Phonon-limited hole mobility at 300 K normal to the strained plane of AlGa2BN4 (P-42m) as a function of biaxial strain in the (001) plane, and where it meets the target

The question here is at which biaxial strain in the (001) plane the phonon-limited hole mobility at 300 K normal to the strained plane of AlGa2BN4 (P-42m) reaches 66.03 cm²/(V s), within 0.50 cm²/(V s). I answered it with PBEsol calculations in Quantum ESPRESSO. For the mobility, the bands were fitted to HSE06 in VASP, and the electron–phonon couplings come from a GGA in Quantum ESPRESSO. Keep in mind that we can run it at 0, +0.75, +1.5 and +2.25 %, and at no other setting.

The first run, at 0 %, gave 70.18 cm²/(V s). Next comes +1.5 %, with a result of 65.70 cm²/(V s). The reason for this choice is that the first run, at an end of the available settings, gave a value that was too high, which leaves only one side open. That meets the target within the tolerance, so there was no need to go further. In all, the search used two runs.